Which of these 14 films that contain silver has a work function of 4.42 eV, within 0.04 eV? We find out by running PBE in the unnamed code on one candidate at a time.

From earlier calculations we already have the mean nearest-neighbour distance of each candidate, and we put them in a table.

| candidate | crystal structure | film | mean nearest-neighbour distance (Å) |
|---|---|---|---|
| Al6CoAg(010) | – | 12 Å, Co at the surface | 2.5981 |
| AlAgTe2(11-20) | R-3m | 6.1 Å | 2.7816 |
| In3Ag5(11-20) | P-3m1 | 6.2 Å | 2.9016 |
| In4CuAg(100) | I422 | 10.3 Å | 2.7781 |
| Mg2Ti2InTlAg2(110) | – | 10 Å, In at the surface | 2.8575 |
| Ag2O(11-20) | CdI2 type | 12.8 Å | 2.2874 |
| ZnAgPt2(110) | P4/mmm | 6.1 Å | 2.6712 |
| AgSe(110) | zinc blende | 10.5 Å | 2.5422 |
| Al5Ni2Cu5Ag3(100) | – | 8 Å, Ni at the surface | 2.5303 |
| CoAgSn2(010) | Pmn2_1 | 6.9 Å | 2.6559 |
| Cu3AgPt(11-20) | R3m | 6.8 Å | 2.5263 |
| Ni2Cu2Ag2AuSn(110) | – | 9 Å, Au at the surface | 2.5998 |
| Co5Ag2(0001) | – | 14 Å, Ag at the surface | 2.4553 |
| CuAgSn(001) | I4/mmm | 12.8 Å | 2.7380 |

Here the mean nearest-neighbour distance helps us. For films that contain silver, earlier results show that a larger mean nearest-neighbour distance mostly means a smaller work function, so we pick candidates accordingly.

First up is ZnAgPt2(110). It comes out at 4.91 eV. Since we're above the target, we try Mg2Ti2InTlAg2(110), with its larger mean nearest-neighbour distance of 2.8575 Å. It gives 4.09 eV. Fitting a straight line to the last two results, we land at a mean nearest-neighbour distance of roughly 2.7825 Å. Among those left, AlAgTe2(11-20) is closest with 2.7816 Å, and it gives 4.45 eV. So this is the crystal we are looking for, and we stop after three runs.